Take SiPbN2 (P3m1). Which biaxial strain in the (0001) plane gives it a volume per atom of 15.878 Å³, to within 0.020 Å³? We'll find out by running MACE-MPA-0+D3(BJ) in MACE 0.3.16. Runs are possible at -0.5, 0, +0.5 and +1 %. That's the full list.

The first run is at +1 %, and it gives 16.084 Å³. The last value was too high. We know stretching a crystal usually gives it more volume. That tells us the side to search. +0.5 % is next, and it gives 15.971 Å³.

The straight line through the last two results reaches the target near +0.09 %. So next is 0 %, the closest we have. That gives 15.864 Å³. That is close enough to 15.878 Å³. The search is done after three runs.